One candidate at a time, the mean nearest-neighbour distance of 15 crystals that contain indium is calculated with MACE-MPA-0 in MACE until one comes to 2.53 Å, within 0.06 Å.

Known values of mean atomic mass for the candidates:

| candidate | mean atomic mass (u) |
|---|---|
| AlInAs2 (Pmc2_1) | 72.9 |
| Zn2InPN4 (I-4) | 41.6 |
| GdIn (CsCl type) | 136.0 |
| InPb2SbO6 (P4/mmm) | 74.7 |
| GaIn2SbAs2 (I-4m2) | 95.2 |
| In2O3 (P3_121) | 55.5 |
| YScInN3 (Pm) | 48.5 |
| La2In (P6_3/mmc) | 130.9 |
| InBAsP (I2_12_12_1) | 57.9 |
| In4Sb3N (P-43m) | 104.8 |
| Y2GaInO6 (P-3m1) | 45.8 |
| Al2GaIn3Sb6 (P-4m2) | 99.9 |
| Sr2InSbN4 (C2/m) | 58.5 |
| AlInSiGeO7 (P1) | 32.2 |
| ScGa2In3Cu6O12 (P-31m) | 45.9 |

In earlier results for crystals that contain indium, the mean nearest-neighbour distance is mostly larger when the mean atomic mass is higher. This is used to choose the next candidate.

The first candidate is La2In, with a calculated mean nearest-neighbour distance of 3.35 Å. To bring the value down, AlInAs2 is taken next, with a lower mean atomic mass of 72.9 u. It gives 2.53 Å. This is the crystal sought, and the search ends.